The question is at which shear strain between [001] and [110] the band gap of ZnTe (zinc blende) reaches 1.631 eV, within 0.008 eV, and r2SCAN calculations in VASP are used to find it. We can run the calculation at 0, +1.5, +3 and +4.5 % and at no other setting.

At +1.5 %, the first result is 1.746 eV. The value is above the target. With only one run there is no way to know which direction helps, so a second calculation at 0 % follows and yields 1.798 eV. From a straight line through the last two runs, the target should be met at around +4.8 %. The closest setting is +4.5 %, and it gives 1.629 eV. That is within the tolerance of the target, so the search stops here.